# The pressure that gives CrGe (rock salt) a chosen density

This entry finds the pressure at which the density of CrGe (rock salt) reaches 6.85 g/cm³, within 0.02 g/cm³. Calculations with PBEsol in the unnamed plane-wave code supply each value. Runs are possible at -2, -1, 0, 0.3, 0.7, 1.5, 3, 5, 7.5 and 10 GPa only.

The first run, at 0 GPa, gives 6.89 g/cm³. The value so far is too high. Since pressure raises the density, the search moves to −2 GPa, which gives 6.78 g/cm³. The last two runs, joined by a straight line, point to about −0.73 GPa. The search takes −1 GPa, the nearest available, and obtains 6.84 g/cm³. This meets the target: −1 GPa gives 6.84 g/cm³, after three runs.